This memo tracks a search: for YSc3Ga3In2N9 (P31m), what strain along [1-100] under uniaxial stress brings the minimum direct gap to 1.919 eV within 0.007 eV? Each run uses PBEsol in VASP 6.6.1. The choice is restricted to the settings we can actually run, which are -3, -2, -1 and 0 %.

We start at 0 % and get 1.993 eV.

Run one was already at the end of the range, and the value was too high. That leaves one direction to go, so the next run used -2 %. Result: 1.922 eV.

Close enough to the target of 1.919 eV, so we are done after two runs.